### Selecting from sheets that contain selenium by electron affinity

The task is to find, among 11 sheets that contain selenium, one whose electron affinity equals 5.299 eV within 0.050 eV. Calculations with PBE+D3(BJ) in VASP are done one candidate at a time.

Earlier calculations give the band gap for every candidate. The following table lists them.

| candidate | form | band gap (eV) |
|---|---|---|
| Pt4SnSe10 | 2 layers | 0.33 |
| Zr2Hf2Se3S5 | single layer | 0.62 |
| ZrSe3 | single layer | 0.26 |
| ZrHfSe4 | 2 layers | 0.31 |
| Mo2SeS3 | single layer | 1.71 |
| InSe | parallel, Se over Se | 1.20 |
| ZrSe2 | 4 layers | 0.20 |
| ZrHf2Se2S4 | single layer | 0.80 |
| Re3Te2Se2Br | 2 layers | 0.69 |
| GaSe | parallel, Se over Se | 1.66 |
| SbAsTe2Se | single layer | 0.73 |

Earlier results suggest a rule that holds for sheets that contain selenium. Where the band gap is larger, the electron affinity is mostly smaller. We follow this rule in choosing candidates. We begin with Mo2SeS3. The result is 3.996 eV. The value is too low. A smaller band gap is called for, so Pt4SnSe10 comes next (0.33 eV). The result is 4.630 eV. This is too low. The next candidate should have a smaller band gap. We take ZrSe2, with a band gap of 0.20 eV. It gives 5.284 eV. The result matches the target of 5.299 eV. This crystal is the one sought.